Goal: find the pressure at which the maximum zone-centre phonon frequency without LO shift of MgS (rock salt) reaches 245.91 cm⁻¹, within 3.00 cm⁻¹. We run r2SCAN+D3(BJ)-ATM calculations in the unnamed code. The setup allows runs at 0, 2.5, 5 and 10 GPa and at no other settings.

First run at 2.5 GPa: 267.06 cm⁻¹.

Above target, direction unknown. Second run at 0 GPa: 247.17 cm⁻¹. This is within the tolerance, so the search stops here.